# Selection of a crystal with a target band gap from crystals that contain tin

Which of 12 crystals that contain tin has a band gap of 0.285 eV, within 0.070 eV? The candidates are calculated one by one with PBEsol+D3(BJ) in SIESTA 5.4.2.

Values of the mean nearest-neighbour distance, known from earlier calculations, are tabulated below for all candidates.

```
candidate           mean nearest-neighbour distance (Å)
CdSnO3 (R32)                                       2.12
GeSnO4 (Pmmm)                                      1.96
Sn3N4 (P6_3/m)                                     2.04
ZnSnN2 (R3m)                                       2.03
Ge3SnO8 (Immm)                                     1.92
ZnSnO2 (P2_1/m)                                    2.04
MgSnO2 (P2_1/m)                                    2.05
GeSn3O8 (Immm)                                     1.98
SnSiO4 (Cmmm)                                      1.84
SnO2 (P6_222)                                      1.96
Sr6SnPbO2 (Fm-3m)                                  2.73
Zn2Cu4GeSnSe8 (C2)                                 2.40
```

Earlier results for crystals that contain tin show that those with a larger mean nearest-neighbour distance mostly have a smaller band gap. This guides the choice of candidates. For Zn2Cu4GeSnSe8, the first candidate, the calculated band gap is 0.000 eV. Since the value is too low, a candidate with a smaller mean nearest-neighbour distance follows, namely CdSnO3 with 2.12 Å. The calculation gives 0.272 eV. Having reached the target after two runs, the search ends with this crystal.